At which biaxial strain in the (100) plane does the band gap of Mg3Cd2O5 (I4/mmm) reach 0.68 eV, within 0.01 eV? Calculations with vdW-DF-cx in SIESTA 5.4.2 answer this. Runs are available only at -1.2, 0, +1.2 and +2.4 %.

A first calculation at -1.2 % yields 0.95 eV. Since the first run was already at an end of the range and came out too high, all remaining settings lie on one side. 0 % is next and gives 0.86 eV. From a straight line through the last two runs, the estimate is +2.4 %. The run at +2.4 %, nearest to it, gives 0.68 eV. That matches 0.68 eV within tolerance, so the search stops here, after three runs.